We want the strain along [100] under uniaxial stress at which the transverse strain of Mn3ZnAl5Cu3 (P4mm) reaches −0.6 %, within 0.1 %. PET-OMat-S calculations in UPET answer this. Our data set gives results at -1.6, -0.8, +0.8 and +1.6 % only.

Run one uses +0.8 % and yields −0.3 %. Physics points the way here: a crystal that is stretched in one direction usually shrinks across it. With the value too high, we pick +1.6 %. The result is −0.6 %. This lies within the tolerance of the target, so the search ends.